**Searching crystals of three elements for a chosen minimum direct gap**

Among 15 crystals of three elements, we looked for one with a minimum direct gap of 2.889 eV, allowing 0.200 eV, and evaluated the candidates one by one with HSE06@PBE in GPAW. Before the calculations, the structures were relaxed with a different method, PBEsol. The table gives the known mean atomic mass of every candidate.

| candidate | mean atomic mass (u) |
|---|---|
| GaBiO3 (R3c) | 65 |
| ZnSiN2 (Pna2_1) | 30 |
| MgZnO2 (Pmm2) | 30 |
| Mg3Te2Se (I-4m2) | 68 |
| LiInC (P6_3/mmc) | 45 |
| K2HfF6 (C2/c) | 41 |
| YNbO4 (P-4m2) | 41 |
| K2SnSe3 (P-1) | 72 |
| Sr4Te3Se (Pm-3m) | 102 |
| MgHgSe2 (R3m) | 96 |
| Cd3HgSe4 (Pm) | 107 |
| MgSnO2 (P2_1/m) | 44 |
| Li8SnO6 (P6_3cm) | 18 |
| La2ReO5 (I4/m) | 68 |
| Zn2HgSe3 (Imm2) | 95 |

For crystals of three elements, earlier results show a smaller minimum direct gap mostly where the mean atomic mass is higher, so this trend guides the search.

For Zn2HgSe3, the first candidate, the minimum direct gap is 1.296 eV.

This is too low, so we turned to a crystal with a lower mean atomic mass: K2SnSe3, whose mean atomic mass is 72 u, gives 2.487 eV.

A linear estimate from the last two results points to a mean atomic mass of about 64 u. Among those left, GaBiO3 (65 u) is closest, with a result of 4.627 eV.

Too high, so a higher mean atomic mass was needed next. Mg3Te2Se, with a mean atomic mass of 68 u, yields 2.969 eV.

This is within the tolerance, so the crystal sought has been found after four runs.